### Solving for biaxial strain in the (010) plane: the volume per atom of WMoN2 (Pmm2)

The task: find the biaxial strain in the (010) plane at which WMoN2 (Pmm2) has a volume per atom of 10.254 Å³, to within 0.030 Å³. We compute with SevenNet-0 in SevenNet. The set of possible settings consists of -2, -1, 0, +1 and +2 % and nothing in between.

The first run, at −2 %, gives 10.118 Å³. The current result is too low. We use the fact that stretching a crystal usually gives it more volume and choose 0 % as the next setting. This run gives 10.412 Å³. A straight line through the last two runs reaches the target at about −1.1 %. The nearest available setting, −1 %, gives 10.265 Å³. That is close enough to the target 10.254 Å³, and the search ends. It takes three runs in total.

Below, the runs appear in the order in which we perform them.

| strain (%) | volume per atom (Å³) |
|---|---|
| −2 | 10.118 |
| 0 | 10.412 |
| −1 | 10.265 |